Runs with PET-OMAD-S in UPET 0.3.1 search for the strain along [001] under uniaxial stress that brings the density of AlIn3N4 (C2/m) to 7.63 g/cm³, within 0.01 g/cm³. The available settings are -1, 0, +1 and +2 %, and nothing in between can be run.

Starting at 0 % yields 7.66 g/cm³.

Because stretching a crystal usually lowers its density, a value that is too high calls for a move toward +2 %. There the result is 7.60 g/cm³.

A straight line through the last two runs reaches the target near +1.0 %. The nearest available setting is +1 %, which gives 7.63 g/cm³.

That is within the tolerance of the target, so the search ends.